Among 15 crystals that contain hafnium, we want one whose bulk modulus comes to 273.25 GPa, within 9.00 GPa. Calculations run one candidate at a time with PET-OMAD-S in UPET.

From earlier calculations, the mean nearest-neighbour distance is already known for every candidate:

| candidate | mean nearest-neighbour distance (Å) |
|---|---|
| BaHfAg2Sb4 (P4mm) | 2.9667 |
| ZrHf3N4 (P4/mmm) | 2.2336 |
| ZrHfIn (Ima2) | 2.8626 |
| HfTiN2 (P-6m2) | 2.1664 |
| HfTaNb2C4 (I-4m2) | 2.2296 |
| Sr4Hf4Pb4BiAs (P1) | 2.8956 |
| Zr3Hf3N8 (Imm2) | 2.1047 |
| HfSnS4 (Imma) | 2.5437 |
| Hf2VN3 (P-3m1) | 2.1646 |
| HfTa4C5 (R-3m) | 2.2263 |
| ZrHfSi2SeS (Imm2) | 2.6209 |
| Hf2TaNbSi4 (Pmmm) | 2.6113 |
| Zr2Hf3N5 (C2/m) | 2.2371 |
| ZrHf3CN3 (R3m) | 2.2550 |
| HfSn3O8 (Immm) | 2.0676 |

Among crystals that contain hafnium, a larger mean nearest-neighbour distance has mostly gone with a lower bulk modulus in earlier results. We use that to guide the choice.

The first candidate is BaHfAg2Sb4, and its bulk modulus comes out as 59.86 GPa. That is too low, so a crystal with a smaller mean nearest-neighbour distance is next: HfTaNb2C4, whose mean nearest-neighbour distance is 2.2296 Å. It gives 272.65 GPa. So this is the one, and no further candidates need checking.